To find a crystal with a product of resistivity and mean free path of 6.970 ×10⁻¹⁶ Ω m², within 0.300 ×10⁻¹⁶ Ω m², among 13 crystals of space group P4/mmm, we calculate the product of resistivity and mean free path of the candidates one by one, with r2SCAN in VASP 6.6.1. For each candidate the volume per atom is known from earlier calculations, and the values are as follows.

```json
[
  {"candidate": "CuAu", "volume per atom (Å³)": 14.556},
  {"candidate": "Sc2GaAg", "volume per atom (Å³)": 19.464},
  {"candidate": "AlNi", "volume per atom (Å³)": 11.720},
  {"candidate": "PdRh", "volume per atom (Å³)": 14.356},
  {"candidate": "NiTc", "volume per atom (Å³)": 12.272},
  {"candidate": "Pt4SiGe", "volume per atom (Å³)": 16.076},
  {"candidate": "AlRu3W2", "volume per atom (Å³)": 14.297},
  {"candidate": "AlAg", "volume per atom (Å³)": 16.527},
  {"candidate": "TiTa2Ru3", "volume per atom (Å³)": 15.314},
  {"candidate": "Ru3WSi2", "volume per atom (Å³)": 13.129},
  {"candidate": "TiNb2Ru3", "volume per atom (Å³)": 15.312},
  {"candidate": "CuMo", "volume per atom (Å³)": 13.618},
  {"candidate": "AgAu2Sn", "volume per atom (Å³)": 19.376}
]
```

We are guided by earlier results for crystals of space group P4/mmm, in which those with a larger volume per atom mostly show a larger product of resistivity and mean free path.

1. We start with CuAu, which gives 8.142 ×10⁻¹⁶ Ω m².
2. Too high. The next candidate, CuMo, has a smaller volume per atom of 13.618 Å³ and gives 6.126 ×10⁻¹⁶ Ω m².
3. A straight line through the last two results puts the target at a volume per atom of about 14.011 Å³. Of the remaining candidates, AlRu3W2 comes nearest (14.297 Å³), and it gives 7.142 ×10⁻¹⁶ Ω m².

This crystal satisfies the requirement, and we can stop after three runs.